We want the pressure at which the minimum direct gap of TiSi2SnO8 (P3) comes to 5.468 eV, give or take 0.003 eV. Calculations with HSEsol in VASP should tell us. The geometries were taken as relaxed with PBEsol, a different method from the one used for these results. For this study, runs are limited to 0, 1.5, 3 and 4.5 GPa, with nothing in between.

Our first run is at 0 GPa. It comes out at 5.321 eV. Run one was already at the end of the range, and the value was too low. That leaves one direction to go, so the next run used 3 GPa. Result: 5.460 eV. That moved toward the target but fell short, so we push on to 4.5 GPa and get 5.468 eV. That is inside the tolerance, so the search stops here after three runs.